The strain along [100] under uniaxial stress at which HfSnPb2O6 (Pmm2) attains a density of 9.70 g/cm³, within 0.01 g/cm³, is sought through calculations with PET-OMAD-S in UPET 0.3.1. The computed data cover only the settings -0.8, 0, +0.8 and +1.6 %.

Initially, at 0 %, the value is 9.66 g/cm³. With the current value too low, the search moves to -0.8 %, because stretching a crystal usually lowers its density. This setting gives 9.70 g/cm³. The result matches the target of 9.70 g/cm³ within the tolerance, so the search ends after two runs.